To find a crystal among 15 crystals that contain arsenic with a mean nearest-neighbour distance of 1.9914 Å to within 0.0400 Å, sequential PBEsol calculations were carried out in VASP.

Each candidate is listed below together with its known mean atomic mass.

```
candidate	structure	mean atomic mass (u)
InB3As2P2	Cm	45
V4MoAs4C	P3m1	61
MnAs	P6_3/mmc	65
ZnOsAs2	R3m	101
Ga3As2N5	I-4m2	43
InPd2As	Pmn2_1	101
In8As5P3	Pm	87
Sc2ZrAs2S2	Pmmm	56
Cs2RbAsBr6	Fm-3m	91
KLaAs	Imm2	84
CuGeAsTe	R3m	85
AlGa2As3	Cm	65
Al5InAs3N3	P3m1	43
KHgAs3O6	R3	51
Ca3Au3SbAsP	P-6	104
```

Previous results on crystals that contain arsenic showed the mean atomic mass and the mean nearest-neighbour distance mostly rising together, those with a higher mean atomic mass having a larger mean nearest-neighbour distance. This guided the search.

1. The first candidate was AlGa2As3, with a calculated mean nearest-neighbour distance of 2.4529 Å.
2. The result exceeded the target, so a candidate with a lower mean atomic mass was calculated next. For Ga3As2N5, with 43 u, the result was 1.9978 Å.

This crystal was therefore identified as the one sought, and the search ended after two runs.